The aim of this series of runs is to find the biaxial strain in the (0001) plane at which the volume per atom of Sn4Se3S5 (P3m1) reaches 23.593 Å³, within 0.020 Å³. Each run is a PBE+D3(BJ) calculation in VASP. Calculations in this data set can be run only at -1.5, -1, -0.5 and 0 %, and no intermediate settings are available.

The initial run is made at 0 % and gives 23.740 Å³. The value so far was too high, and since stretching a crystal usually gives it more volume, the search moved to -1 %, which gave 23.455 Å³. Drawing a straight line through the two most recent results puts the target at about -0.52 %. The closest setting that can be used is -0.5 %, which gives 23.598 Å³. The result falls within the tolerance around the target 23.593 Å³, which ended the search after three runs.